Finding a crystal with a chosen shear modulus among crystals of space group I4/mcm

The aim is to find, among 16 crystals of space group I4/mcm, one with a shear modulus of 76.5 GPa within 6.0 GPa. Candidates are calculated one at a time with PET-OMAD-S in UPET. Values of volume per atom from prior calculations are available for all candidates:

```
candidate  volume per atom (Å³)
Al2Cu                      14.5
BaZrO3                     14.6
InTlS2                     24.8
CsInSe2                    32.2
KBrF4                      17.8
Ta2Si                      15.8
TaV4Si3                    13.4
Mn2B                        8.5
Sc2Fe                      17.8
NaPdPSe4                   25.7
Ti2Ir                      16.4
Ta2Co                      15.1
Ta2Be                      14.5
RbInTe2                    35.2
Cr2B                        9.1
KInSe2                     27.6
```

For crystals of space group I4/mcm, previous results indicate that the shear modulus is mostly lower where the volume per atom is larger. Candidates are chosen accordingly.

For the first candidate, Mn2B, the shear modulus is found to be 167.8 GPa. As the value is above the target, KBrF4 is tried next, having a larger volume per atom (17.8 Å³). It yields 9.6 GPa. From a straight line through the last two points, a volume per atom of about 13.9 Å³ is expected to meet the target. TaV4Si3 comes closest at 13.4 Å³ and gives 105.5 GPa. Drawing a straight line through the two latest results gives a volume per atom of about 14.7 Å³. BaZrO3, with 14.6 Å³, is closest among those left and yields 73.8 GPa. This crystal is the one sought, and the search ends here.